The aim is to find, among 10 crystals of space group P-4m2 that contain lead, one with a formation energy of -0.3193 eV/atom within 0.0500 eV/atom. Candidates are calculated one at a time with PBEsol in GPAW. For each candidate, previous calculations provide the mean nearest-neighbour distance, as shown below.

| candidate | mean nearest-neighbour distance (Å) |
|---|---|
| Ge2SnPb | 2.675 |
| SiPb3 | 2.778 |
| GePbC2 | 2.077 |
| CdPbP2 | 2.555 |
| HgPbSe2 | 2.743 |
| ZnPbTe2 | 2.765 |
| Ca2Sn3Pb3 | 3.362 |
| GeSnPb2 | 2.791 |
| RbInPbP2 | 2.899 |
| GePb4C3 | 2.359 |

Earlier results for crystals of space group P-4m2 that contain lead show that those with a larger mean nearest-neighbour distance mostly have a lower formation energy. This guides the choice of candidates.

For the first candidate, Ge2SnPb, the formation energy is found to be 0.1490 eV/atom. This is too high, so a crystal with a larger mean nearest-neighbour distance is taken next: RbInPbP2, whose mean nearest-neighbour distance is 2.899 Å. It gives -0.0524 eV/atom. The value lies above the target. The next candidate has a larger mean nearest-neighbour distance: Ca2Sn3Pb3, at 3.362 Å, which gives -0.4079 eV/atom. The search ends here without a match. On the results so far and the rule guiding the search, the sought crystal should have a mean nearest-neighbour distance between 2.899 Å and 3.362 Å, but none of the untried candidates falls in that range. The nearest result was that of Ca2Sn3Pb3, at -0.4079 eV/atom.